Target: band gap of MgScS2I (I-4m2) at 1.90 eV ± 0.01 eV. Variable: biaxial strain in the (001) plane. Method PBEsol, program GPAW. Geometry from a prior relaxation with r2SCAN. Runs are available only at -1.5, -0.75, 0, +0.75 and +1.5 %.

At -0.75 %: 1.97 eV. High by more than the tolerance. Second point at -1.5 %: 1.99 eV. A line through the last two results gives about +1.88 %. Nearest setting is +1.5 %, result 1.90 eV. That meets the tolerance. No further runs needed.